Using PBE in CP2K 2026.2, we calculate the electron affinity of 13 films with (110) faces one by one until a value of 4.23 eV, within 0.08 eV, is found. Relaxation of the crystal structures had been carried out earlier, with r2SCAN. The band gap of each candidate is known from earlier calculations and is listed in the following table.

\begin{tabular}{lrrr}
\hline
candidate & crystal structure & film & band gap (eV) \\
\hline
LiMgAs(110) & half-Heusler & 11.0 Å & 1.42 \\
Ba2YTaO6(110) & Fm-3m & 6.0 Å & 2.12 \\
InAgSe2(110) & I-42d & 6.4 Å & 1.45 \\
ZrHfO4(110) & I4\_1/a & 7.1 Å & 3.65 \\
LiF(110) & rock salt & 4.3 Å & 5.74 \\
YAuSn(110) & half-Heusler & 4.7 Å & 0.40 \\
Ge(110) & diamond & 10.2 Å, H-capped & 0.74 \\
Al7Sb2As5(110) & – & 14 Å, Sb at the surface & 0.39 \\
InAgS2(110) & I-42d & 6.3 Å & 1.59 \\
ScNiSb(110) & half-Heusler & 4.3 Å & 0.44 \\
YPtSb(110) & half-Heusler & 4.6 Å & 0.22 \\
SiO2(110) & I-42d & 5.3 Å & 4.51 \\
MgSe(110) & zinc blende & 4.2 Å & 3.12 \\
\hline
\end{tabular}

For films with (110) faces, earlier results indicate that the electron affinity is mostly smaller when the band gap is larger. The search makes use of this.

A first calculation for MgSe(110) yields 3.48 eV.

The value falls short of the target, so we turn to a smaller band gap and calculate InAgS2(110) (1.59 eV), which yields 4.25 eV.

This crystal matches the target of 4.23 eV within the tolerance and is the one that was looked for.